# Searching crystals that contain cobalt for a wanted elastic constant C33

The goal is to find, among 13 crystals that contain cobalt, one with an elastic constant C33 of 109.8 GPa to within 8.0 GPa. We compute the elastic constant C33 candidate by candidate, using PET-OMat-S in UPET.

We can write down the volume per atom for each candidate, since earlier calculations already give it:

```
candidate,volume per atom (Å³)
Al5Co4Pt (P4/mmm),12.228
Co3Ni2Ir (P-3m1),11.747
Mg5Co9P7 (P-6),12.564
Cd3CoNi3Ag (P4mm),15.342
Sr2MnCoO6 (P4/mmm),11.630
Al2Co (I4/mmm),12.945
Al3CoCu (I4mm),13.331
AlCo5Ag6 (P3m1),14.868
GaInCo6N2 (P4/mmm),10.929
Al6CoNi3 (P3m1),13.768
Co2AgIr (P3m1),13.664
Co2Cu2N (P4/mmm),10.892
AlCoCuPt (P4mm),12.931
```

Because earlier results for crystals that contain cobalt show a larger volume per atom mostly paired with a lower elastic constant C33, the volume per atom guides which candidate to try.

Starting with AlCoCuPt, we get an elastic constant C33 of 185.7 GPa. The result exceeds the target, and the search turns to a larger volume per atom. The choice is Al6CoNi3, at 13.768 Å³, which yields 274.8 GPa. Here the rule of thumb fails, since Al6CoNi3 ends up further from the target, so something besides the volume per atom plays a part. To bring the value down, a candidate with a larger volume per atom was needed. The choice was Cd3CoNi3Ag, at 15.342 Å³, and its result was 110.0 GPa. So this is the crystal we were looking for.